**Search over share of Ga replaced by Al for a target Debye temperature in GaP (zinc blende)**

The question here is at which share of Ga replaced by Al the Debye temperature of GaP (zinc blende) reaches 398.1 K, within 6.0 K. We answer it with calculations using PET-OMAD-S in UPET 0.3.1. Calculations are available only at the following settings: 0, 25, 50, 75 and 100 %.

A first calculation at 25 % yields 421.0 K.

This value is too high. With only one run we cannot tell in which direction to move, so we try 50 % next and get 445.8 K.

The last two runs, joined by a straight line, point to about 2 %. The nearest available setting is 0 %. It gives 400.5 K.

The result lies within the tolerance, and no further runs are needed.